The share of Mg replaced by Ti is sought at which the bulk modulus of MgB2 (P6/mmm) comes to 237 GPa, to within 6 GPa. Runs use PBEsol with Quantum ESPRESSO. Calculations are available only at 0, 25, 50, 75 and 100 %.

First run: 25 %, giving 176 GPa. Since the result falls short of the target and a single run cannot show the direction, 50 % is tried next. The result is 203 GPa.

By linear estimate from the last two runs, the target lies near 81 %. The run at 75 %, the closest setting available, gives 233 GPa. The result lies within the tolerance, and the search stops here.